**Screening crystals of space group C2/m by density**

One at a time, 8 crystals of space group C2/m are calculated with PBEsol in Quantum ESPRESSO until one shows a density of 15.89 g/cm³, within 0.40 g/cm³.

The table below lists the mean atomic mass, already known, for each candidate.

```
candidate,mean atomic mass (u)
RbK5I6,87
Cu2AgIr,107
ScAlCu2O4,33
Mg3As2,45
Ti4ZnAu,76
Se,79
Hf3Ta2N5,97
PtRu2,132
```

For crystals of space group C2/m, earlier results indicate that the density is mostly higher where the mean atomic mass is higher. The search uses this as a guide.

First comes Ti4ZnAu, with a density of 7.80 g/cm³. The value falls short, so the choice falls on a higher mean atomic mass: PtRu2 (132 u) yields 15.86 g/cm³. Since this is within the tolerance of the target value, this crystal is the one that was looked for, found after two runs.